The question here is at which thickness of a film with (10-10) faces the minimum direct gap of InSb (wurtzite) reaches 1.414 eV, within 0.050 eV. It is answered with PBEsol calculations in VASP 6.6.1. For this question the available runs cover 4, 8, 12 and 15.9 Å only.

The first run, at 15.9 Å, gives 0.381 eV. The opening run sat at the end of the available range and fell short of the target. Only one direction is left to try, so 8 Å follows, with a result of 0.730 eV. Still short of the target after a step in the right direction, the next run goes on to 4 Å and gives 1.384 eV. This meets the target of 1.414 eV within the tolerance, and the search is complete.